Target: a density of 5.98 g/cm³ ± 0.20 g/cm³, sought among 12 crystals of space group R-3m that contain fluorine. Each candidate is a separate PBEsol calculation in VASP 6.6.1. The mean atomic mass of each candidate is already known and is listed below.

```
candidate	mean atomic mass (u)
Na3Li2F5	18
CaPbF4	54
Zr2HfCrF12	40
K4AsF	42
AlGaCu6F12	35
InCuF4	42
KAuF6	44
Li4NF	10
NaHF2	15
LiIn4F5	56
ScHgF4	54
LiAgF2	38
```

The choice was guided by earlier results for crystals of space group R-3m that contain fluorine: where the mean atomic mass is higher, the density is mostly higher as well.

First candidate: Zr2HfCrF12, 3.72 g/cm³. Too low. Moving to a higher mean atomic mass, the search takes LiIn4F5, at 56 u, which returns 6.19 g/cm³. To bring the value down, a candidate with a lower mean atomic mass is needed. CaPbF4, whose mean atomic mass is 54 u, gives 5.89 g/cm³. As this is close enough to the target of 5.98 g/cm³, no further crystals were examined.